The question is at which biaxial strain in the (0001) plane the minimum direct gap of Mo2Se3S (P-6m2) reaches 0.937 eV, within 0.009 eV. It is answered by calculations with PBE+D3(BJ) in GPAW 26.7.0. At settings other than -1.5, -1, -0.5 and 0 %, no runs could be done.

Starting at 0 %, one obtains 0.886 eV.

The first run was made at one end of the available range of settings, and its value was too low. Only settings on one side therefore remain, and the next run, at −1 %, gives 1.001 eV.

Drawing a straight line through the two most recent results gives an estimate of about −0.44 %. At the nearest available setting, −0.5 %, the value is 0.943 eV.

This result is close enough to the target of 0.937 eV, so the search stops here, after three runs in total.